Target: a density of 9.515 g/cm³ for W4Se5S3 (Cm), within 0.020 g/cm³, reached by adjusting the biaxial strain in the (100) plane. Each run is a GFN1-xTB calculation in tblite. Only the settings -1.5, -0.75, 0, +0.75 and +1.5 % can be used for runs.

The first run is made at 0 %. Result: 9.404 g/cm³. The value so far is too low. Since stretching a crystal usually lowers its density, -1.5 % was run next. It gave 9.653 g/cm³. A linear estimate from the last two runs puts the target near -0.67 %. The closest setting available is -0.75 %, which gives 9.528 g/cm³. The target is reached within the tolerance, and the search is stopped.